Target: lattice parameter a of HfTiPb2O6 (P4/mmm) equal to 4.06 Å, tolerance 0.01 Å. Variable: pressure. Method: r2SCAN. Program: the unnamed code. Runs are available only at the following settings: 0, 3, 6 and 9 GPa.

Run 1, at 3 GPa: 4.03 Å.

As pressure usually shortens the lattice parameters, a value that is too low indicates on which side to continue. The next run uses 0 GPa and yields 4.06 Å.

This is within the tolerance, and the search ends.